For 12 crystals of space group Cm, the minimum optical phonon frequency is calculated successively with PET-OMat-S in UPET 0.3.1 until one is found with a value of 54.30 cm⁻¹, within 2.00 cm⁻¹.

The bulk moduli of the candidates are known from previous calculations and are given below.

| candidate | bulk modulus (GPa) |
|---|---|
| Al5InSb4As2 | 50.9 |
| HfTiSi3Ge | 121.6 |
| ZrTa2Co8Ir | 211.5 |
| AlInBAs3 | 71.0 |
| Al3GaIn2P6 | 72.2 |
| Mg5HgTe5S | 35.8 |
| CoNi7SiGe7 | 139.9 |
| AlGa4InP6 | 72.4 |
| GaB4P5 | 128.3 |
| Al4InAs2P3 | 71.0 |
| ScGa2In3N6 | 131.8 |
| Nb4VC2N3 | 265.2 |

For crystals of space group Cm, the bulk modulus and the minimum optical phonon frequency have been found to rise together in most cases, which informs the selection of the next candidate.

1. The initial candidate, ZrTa2Co8Ir, gives a value of 88.87 cm⁻¹.
2. Because this value is above the target, the next calculation concerns HfTiSi3Ge, whose bulk modulus is lower, at 121.6 GPa. It returns 100.65 cm⁻¹.
3. The calculation for HfTiSi3Ge departs from the target rather than approaching it. This indicates that other factors besides the bulk modulus play a part. The search goes on. As the result is too high, Mg5HgTe5S is chosen next, its bulk modulus of 35.8 GPa being lower. It produces 24.13 cm⁻¹.
4. This result is too low, so a crystal with a higher bulk modulus is taken next: Al3GaIn2P6, whose bulk modulus is 72.2 GPa. It gives 52.97 cm⁻¹.

This crystal is therefore the one sought, and the search concludes.